## Adjusting the pressure to reach a set lattice parameter c in GaN (wurtzite)

The aim was to find the pressure for which GaN (wurtzite) has a lattice parameter c of 5.06 Å, to a tolerance of 0.01 Å. Calculations were carried out with PET-MAD-S 1.6 in UPET 0.3.1. Runs are available at 0, 4, 8 and 16 GPa and at no other settings.

We began at 8 GPa, which yielded 5.12 Å.

The current result was too high, and given that pressure usually shortens the lattice parameters, the appropriate next setting was 16 GPa. This run returned 5.06 Å.

The result is within the tolerance, and no further runs were needed. In total the search took two runs.